We search for the biaxial strain in the (001) plane that brings the density of ZrSO (P4/nmm) to 5.512 g/cm³, allowing 0.008 g/cm³, using SevenNet-l3i5 in SevenNet. We can run the calculation at -1, 0, +1 and +2 %, but not at any other setting.

At +2 %, the first result is 5.381 g/cm³. So far the result is too low. It is known that stretching a crystal usually lowers its density. This points to 0 % as the next setting, which yields 5.486 g/cm³. Going further in the same direction, the run at −1 % gives 5.528 g/cm³. Between the neighbouring settings −1 % and 0 %, the result passes 5.512 g/cm³, but neither setting lands within the tolerance. The best available is −1 %, which gives 5.528 g/cm³. Interpolating linearly between the two results gives an estimate of about −0.6 %.

All runs so far are collected below in the order they were carried out.

| strain (%) | density (g/cm³) |
|---|---|
| 2 | 5.381 |
| 0 | 5.486 |
| −1 | 5.528 |